Finding a crystal with a wanted minimum direct gap among crystals that contain sodium

There are 11 crystals that contain sodium to choose from, and the one wanted has a minimum direct gap of 7.606 eV, to within 0.200 eV. Its minimum direct gap is found by calculations with revTPSS in VASP, done for one candidate after another. The formation energy of each candidate is already known from earlier calculations and is listed in the table below.

```
candidate          formation energy (eV/atom)
Na2CdSe2O6 (R-3m)                     −1.1733
Na3P (ReO3 type)                      −0.2375
Na3SbS4 (I-43m)                       −0.8417
NaHF2 (R-3m)                          −2.1486
Na2HCl (R-3m)                         −1.0344
NaMgBi (P4/nmm)                       −0.4151
Na3TaS4 (I-43m)                       −1.1342
Na2TaNbO6 (Fm-3m)                     −2.5255
Na3NbS4 (I-43m)                       −1.1166
Cs2NaAlH6 (Fm-3m)                     −0.3314
Na3AsS4 (I-43m)                       −0.8239
```

For crystals that contain sodium, previous calculations suggest that a higher formation energy usually goes together with a smaller value of the minimum direct gap. The search made use of this trend.

For the first candidate, Na3P, the calculated minimum direct gap is 0.621 eV. Since the result is below the target, a crystal with a lower formation energy is chosen next. This is NaHF2, whose formation energy is −2.1486 eV/atom, and it gives 7.479 eV. This matches the target of 7.606 eV within the tolerance, so the search among the crystals ends here.